**The longitudinal speed of sound across crystals that contain oxygen and the search for a target value**

The study searches 14 crystals that contain oxygen for one with a longitudinal speed of sound of 6.332 km/s, within 0.100 km/s. We compute the longitudinal speed of sound for one candidate after another, using PBE in VASP.

Previous calculations supply the volume per atom for each candidate, listed here.

```
candidate  structure  volume per atom (Å³)
TiO2          P3_121                20.157
ZnSiO3          C2/m                 9.839
Hf2SiSnO8       Cmm2                11.419
HfTeO4          Cmmm                13.688
MgZnGeO4        Imma                10.585
MoTeO6          P4mm                14.012
CaAs2O6        P-31m                12.007
Cu3AgO2         R-3m                14.743
Na2NbSbO6         R3                13.511
LuNbO4          Cmmm                13.105
BaCaHf2O6     P4/mmm                14.308
ScInGe2O7         C2                13.171
WSO6             R-3                10.279
LiCuO           Cmme                12.741
```

Earlier results for crystals that contain oxygen show that those with a larger volume per atom mostly have a lower longitudinal speed of sound. This guides the choice of candidates.

For CaAs2O6, the first candidate, we obtain a longitudinal speed of sound of 6.758 km/s.

Too high. The next candidate, LuNbO4, has a larger volume per atom (13.105 Å³) and yields 6.405 km/s.

This crystal is the one the search looks for, so it ends here.